Among 12 crystals that contain magnesium, a crystal with a band gap of 1.776 eV, within 0.100 eV, is sought. The candidates are calculated individually with DD-RSH-CAM in VASP. The geometries were not optimised in these runs but taken from relaxations performed with r2SCAN.

The table below gives the known mean atomic mass for every candidate.

| candidate | structure | mean atomic mass (u) |
|---|---|---|
| MgTe | zinc blende | 75.95 |
| MgGeO3 | R-3 | 28.99 |
| BaMg2Sb2 | P-3m1 | 85.89 |
| MgScNO | P4/mmm | 24.82 |
| BaMg2P2 | P-3m1 | 49.58 |
| MgGeP2 | I-42d | 39.72 |
| MgZn3SeS3 | P3m1 | 49.45 |
| BaMg2As2 | P-3m1 | 67.16 |
| MgZnS2 | R3m | 38.45 |
| BaMg2N2 | P-3m1 | 42.79 |
| Mg2TeSe | R-3m | 63.80 |
| Mg2SeS | R-3m | 39.91 |

The selection is guided by a trend seen in earlier results for crystals that contain magnesium: those with a higher mean atomic mass tend to have a smaller band gap.

For the first candidate, MgZn3SeS3, the band gap comes out as 3.537 eV. Since the value exceeds the target, the next candidate has a higher mean atomic mass. This is BaMg2As2 (67.16 u), which yields 1.712 eV. This is the crystal that was sought, and the search ends here.